The task is to find which of 10 crystals that contain chromium has a maximum atomic spin moment of 2.6 μB, to within 0.1 μB. Calculations with PBE in CP2K 2026.2 give the maximum atomic spin moment of one candidate at a time. The crystal structures rest on a relaxation with LDA, carried out before the present calculations. Earlier calculations give the density of states near the Fermi level of each candidate, as the table below lists.

```
candidate          DOS within 0.2 eV of the Fermi level (states/eV per atom)
TaNbCrC3 (I4mm)                                                         0.33
CrSb (NiAs type)                                                        0.52
Cr2SeO (P-4m2)                                                          0.23
Mn2CrGaN (P4/mmm)                                                       0.78
MnCrGe2 (Heusler)                                                       0.38
ZrCr4N5 (I4/mmm)                                                        0.66
Cr2CO (R-3m)                                                            0.91
MnCrGa2 (Heusler)                                                       0.55
TaNbCr2CN3 (P4mm)                                                       0.40
CrCuSe2 (R3m)                                                           0.11
```

The search draws on a trend among crystals that contain chromium: in earlier results, those with a higher density of states near the Fermi level mostly show a smaller maximum atomic spin moment.

The first candidate is Cr2SeO, and its maximum atomic spin moment is 3.1 μB. That is too high, so the next candidate has a higher density of states near the Fermi level: TaNbCr2CN3, at 0.40 states/eV per atom. It gives 2.6 μB. This meets the target of 2.6 μB, so this crystal is the one sought.